The workflow varies the strain along [001] under uniaxial stress for Zn4CdSe5 (I-4m2). It stops when the calculated volume per atom is within 0.01 Å³ of 24.58 Å³. All runs use PBE in VASP. The available settings are limited to -3, -2, -1 and 0 %.

At 0 %, the first run gives 24.75 Å³. The current value is too high. It is known that stretching a crystal usually gives it more volume. The search therefore moves to -2 %, which gives 24.63 Å³.

Fitting a straight line to the last two runs gives an estimate of -2.8 %. The run is made at -3 %, the nearest available setting. The result is 24.57 Å³. The result is close enough to the target. The search finishes after three runs.

The runs described above are listed below in chronological order.

```
strain (%)  volume per atom (Å³)
0                          24.75
-2                         24.63
-3                         24.57
```